## Finding the biaxial strain in the (0001) plane that gives Al5Ga5As2C6 (P3m1) the wanted volume per atom

This memo tracks a search on Al5Ga5As2C6 (P3m1). The biaxial strain in the (0001) plane is varied until the volume per atom is 14.240 Å³ within 0.020 Å³. All runs use PBEsol in GPAW. The calculations cover -0.5, 0, +0.5 and +1 %. No other settings are available.

The first run is at 0 %. It gives 14.143 Å³. The last result was too low. The next step follows because stretching a crystal usually gives it more volume. It is +1 %, which gives 14.364 Å³. A straight line through the last two runs reaches the target at about +0.44 %. The nearest available setting is +0.5 %. It gives 14.253 Å³. This falls within the tolerance, and the search is done.

For reference, each run is listed below in sequence.

| strain (%) | volume per atom (Å³) |
|---|---|
| 0 | 14.143 |
| 1 | 14.364 |
| 0.5 | 14.253 |